Here we look for a crystal among 11 crystals that contain lead with a Fermi velocity of 2.5 ×10⁵ m/s, within 0.3 ×10⁵ m/s, calculating the Fermi velocity with PBE in VASP candidate by candidate. Each crystal structure had first been relaxed with PBEsol, and these calculations build on that.

Each candidate's mean atomic mass is already available, as listed here.

```
candidate  structure  mean atomic mass (u)
GeSnPbC         P3m1                   103
Ge2SnPb         Pmm2                   118
MgPb            Pmma                   116
RuPbAs2          R3m                   115
MgPbSeC          R3m                    81
GePb           I-4m2                   140
NaPb          P4/mmm                   115
HgSnPb2           Cm                   183
InPbTe2       P4/mmm                   144
Fe2RuPb      Heusler                   105
AlPb            C2/m                   117
```

In earlier results for crystals that contain lead, the ones with a higher mean atomic mass mostly had a higher Fermi velocity as well. This serves as a guide for the search. A first calculation for AlPb yields a Fermi velocity of 11.3 ×10⁵ m/s. To bring the value down, a crystal with a lower mean atomic mass is needed. MgPbSeC, with a mean atomic mass of 81 u, gives 2.6 ×10⁵ m/s. This crystal is within the tolerance, and the search is complete.